A survey of crystals that contain selenium for a chosen minimum direct gap

The aim is to identify one of 11 crystals that contain selenium with a minimum direct gap of 0.98 eV, accurate to 0.06 eV, and r2SCAN+D3(BJ) calculations in GPAW 26.7.0 are carried out candidate by candidate. For each of the candidates, the mean nearest-neighbour distance has already been calculated in earlier work, and these values are collected in the table below.

| candidate | mean nearest-neighbour distance (Å) |
|---|---|
| MoSeS (P3m1) | 2.44 |
| Zn3HgSe2S2 (P3m1) | 2.40 |
| Ga2HgSe4 (I-4) | 2.45 |
| WSeS (P-6m2) | 2.46 |
| CdSe (zinc blende) | 2.64 |
| SeO2 (Aea2) | 1.63 |
| Sn2Se3S (P2/m) | 2.65 |
| Zn2SeS (P-4m2) | 2.36 |
| In4TeSe2S (P3m1) | 2.66 |
| GeSnSe4 (P-3m1) | 2.63 |
| SnSeS (P2_1/m) | 2.61 |

Since earlier results for crystals that contain selenium show that those with a larger mean nearest-neighbour distance mostly have a smaller minimum direct gap, the mean nearest-neighbour distance of each candidate offered a guide to where its minimum direct gap would lie.

Calculated first, In4TeSe2S has a minimum direct gap of 0.65 eV.

The value lies below the target, which points to a candidate whose mean nearest-neighbour distance is smaller. For WSeS, with 2.46 Å, the result is 0.97 eV.

As this result meets the target within the tolerance, this crystal is the one being looked for, and the search was complete after two runs.